Question: at which biaxial strain in the (0001) plane does the band gap of MnSbS3 (R-3) reach 0.384 eV, within 0.008 eV? We answer it with calculations using r2SCAN+rVV10 in the unnamed plane-wave code. All structures were first relaxed with rVV10. The calculations here then started from them. The available settings are -2.4, -1.6, -0.8 and 0 %. There are no runs at any other setting.

The first calculation, at -1.6 %, yields 0.435 eV. Too high, and one run alone gives no direction. At -0.8 % the result is 0.380 eV. This lies within the tolerance of the target, and the search is done.